# Choice of thickness of a film with (010) faces for a set electron affinity of Ge2TeS (Cm)

The question is at which thickness of a film with (010) faces the electron affinity of Ge2TeS (Cm) reaches 4.227 eV, within 0.005 eV. Calculations with PBEsol in GPAW 26.7.0 answer it. Each run must use one of the settings 6, 9.9, 13.9 and 17.9 Å.

At 17.9 Å the result is 4.124 eV. The opening run used the extreme setting at one end. Its value lay below the target. The remaining candidates all lie on one side of it. Of these, 9.9 Å comes next. It yields 4.166 eV. The value moved toward the target without reaching it. The next setting is 6 Å. It yields 4.228 eV. This lies within the tolerance, and the search ends.